# A search among crystals of space group P4/mmm for a given formation energy

This search goes through 13 crystals of space group P4/mmm to find one with a formation energy of -0.69 eV/atom within 0.10 eV/atom. The calculations use MACE-MPA-0 in MACE, one crystal at a time.

For each candidate, the mean nearest-neighbour distance is already known from previous calculations. The values are:

```
candidate      mean nearest-neighbour distance (Å)
Ca2ScNbO6                                    2.131
BaSrH4                                       2.603
CuPdIr4                                      2.585
Hf2NiIr                                      2.788
Sr2ZrRuO6                                    2.182
BaTiAl2O6                                    2.001
NaRu2BiO6                                    2.121
Al4Co2NiPt                                   2.503
HfW                                          2.804
BaSrZrHfO6                                   2.260
Sr3Zr2RuO9                                   2.208
MnCoPd6                                      2.750
Ba2Ca2MgPd3O8                                2.152
```

For crystals of space group P4/mmm, previous results indicate that the formation energy is mostly higher where the mean nearest-neighbour distance is larger. This trend is used to choose candidates.

For Sr3Zr2RuO9, the first crystal calculated, the result is -2.86 eV/atom. This is too low, so a crystal with a larger mean nearest-neighbour distance is next: BaSrH4, whose mean nearest-neighbour distance is 2.603 Å. It gives -0.55 eV/atom. Following a straight line through the last two results, the target should lie near a mean nearest-neighbour distance of 2.579 Å. The closest remaining candidate, CuPdIr4 at 2.585 Å, gives 0.75 eV/atom. The step to CuPdIr4 increased the distance to the target. Clearly the mean nearest-neighbour distance does not account for everything, so we continue. To bring the value down, we go to a smaller mean nearest-neighbour distance. The candidate BaSrZrHfO6, at 2.260 Å, gives -3.44 eV/atom. From a linear estimate through the last two results, the target lies near a mean nearest-neighbour distance of 2.473 Å. The closest remaining candidate is Al4Co2NiPt, at 2.503 Å, which gives -0.70 eV/atom. This is the crystal that was looked for, so the search ends here.